For SiC (zinc blende), the goal is a band gap of 2.93 eV within 0.01 eV, and B3LYP calculations in the unnamed plane-wave code are used to find the shear strain between [001] and [110] that achieves it. All structures had previously been relaxed with PBE, a different method from the one used for the properties. Because the runs could be performed only at 0, +1.2, +2.4 and +3.6 %, the search for the wanted value is restricted to these settings.

A first calculation at 0 % gives 2.99 eV. With the first run at a limit of the range and its value too high, the search could move in one direction only. It turned next to +2.4 %, and the result was 2.87 eV. From the last two runs, a linear estimate puts the target at roughly +1.2 %. At +1.2 %, the closest setting available, the result is 2.94 eV. The result falls within the tolerance, which ends the search after three runs.